The task is to find, among 12 films that contain tin, one whose electron affinity equals 4.06 eV within 0.03 eV. Each candidate is calculated in turn with the unnamed code at the PBE level. Earlier calculations have given the mean nearest-neighbour distance for every candidate. These values are collected below.

| candidate | crystal structure | film | mean nearest-neighbour distance (Å) |
|---|---|---|---|
| GeSnSb2Te5(010) | Cm | 12.4 Å | 2.842 |
| Si2SnO6(001) | – | 8 Å, Sn at the surface | 1.808 |
| SnPbTe2(010) | C2/m | 4.6 Å | 3.004 |
| SnPbSeS(11-20) | R3m | 6.4 Å | 2.655 |
| NaSnP(11-20) | P6_3mc | 5.9 Å | 2.652 |
| Si3GeSnC3(11-20) | P3m1 | 6.8 Å | 1.951 |
| Si4Ge2SnC3(11-20) | R3m | 3.5 Å | 1.984 |
| ZnSnO3(001) | C2/m | 22.9 Å | 1.993 |
| Sn2SeS(11-20) | R-3m | 8.4 Å | 2.697 |
| CdSnTe3(11-20) | R3m | 4.4 Å | 2.861 |
| Ge2SnPb3C2(11-20) | P3m1 | 4.1 Å | 2.366 |
| SiGeSn3C3(11-20) | R3m | 3.6 Å | 1.930 |

Earlier results for films that contain tin show that a larger mean nearest-neighbour distance mostly goes with a smaller electron affinity. This is used to guide the choice of candidates. A first calculation is made for SnPbTe2(010), giving 3.66 eV. The value falls short of the target. Next, Sn2SeS(11-20) is chosen for its smaller mean nearest-neighbour distance (2.697 Å), and 3.67 eV is obtained. As the value lies below the target, Ge2SnPb3C2(11-20) is selected, having a smaller mean nearest-neighbour distance of 2.366 Å. It gives 4.04 eV. This is the crystal that was sought, and the search ends after three runs.